For Si (diamond), the share of Si replaced by Ge is varied until the transverse speed of sound comes to 4.000 km/s within 0.100 km/s, with each run calculated by PBEsol in the unnamed code. Runs are possible only at the following settings: 0, 25, 62.5, 87.5 and 100 %.

Starting at 87.5 %, the calculation gives 3.196 km/s. Since the value is too low and a single run gives no direction, 100 % is tried next, with a result of 3.006 km/s. Following a linear estimate from the last two results, the target lies near 35 %, so the next run is at 25 %. It gives 4.325 km/s. Next, 62.5 % is chosen because it lies between 25 % and 87.5 %, whose results enclose the target. It gives 3.580 km/s. No available setting gives a result within the tolerance. The target 4.000 km/s falls between the results for 25 % and 62.5 %, two neighbours, and 25 % comes closest at 4.325 km/s. Interpolating in a straight line gives about 41 %.